## The ionisation energy across films with (010) faces and the choice of a candidate

The task is to identify, among 10 films with (010) faces, a crystal whose ionisation energy equals 4.274 eV within 0.200 eV. Calculations are performed with HSE06@PBE in GPAW for one candidate at a time. The structures used here were not relaxed in the present calculations but had previously been relaxed with r2SCAN.

The following table lists the band gap of each candidate, as known from earlier calculations.

| candidate | crystal structure | film | band gap (eV) |
|---|---|---|---|
| Li3AlGa2Se3S3(010) | Cm | 5.5 Å | 2.6 |
| SrCaZn4P4(010) | C2/m | 8.0 Å | 2.0 |
| AlGa3P2N2(010) | Cm | 7.0 Å | 2.6 |
| YNbO4(010) | Imm2 | 6.6 Å | 5.6 |
| SiGeO4(010) | Cmmm | 9.2 Å | 4.0 |
| CaCl2(010) | Pnnm | 16.2 Å | 6.8 |
| TlAgTe(010) | Pnma | 4.8 Å | 1.1 |
| Ga6As5P(010) | Cm | 17.9 Å | 1.5 |
| Al2Ga2AsP3(010) | Cm | 5.9 Å | 1.2 |
| CsGeBr2Cl(010) | Cm | 16.0 Å | 3.0 |

For films with (010) faces, earlier results indicate that a larger band gap mostly comes with a higher ionisation energy, so the next candidate is picked accordingly.

The search starts with AlGa3P2N2(010), whose ionisation energy is calculated to be 6.080 eV.

To bring the value down toward the target, a crystal with a smaller band gap is chosen next: Al2Ga2AsP3(010), at 1.2 eV, which gives 5.918 eV.

Because the last result is too high, we move to TlAgTe(010), whose band gap of 1.1 eV is smaller. The calculation yields 4.288 eV.

This crystal thus meets the target within the tolerance, which concludes the search after three runs.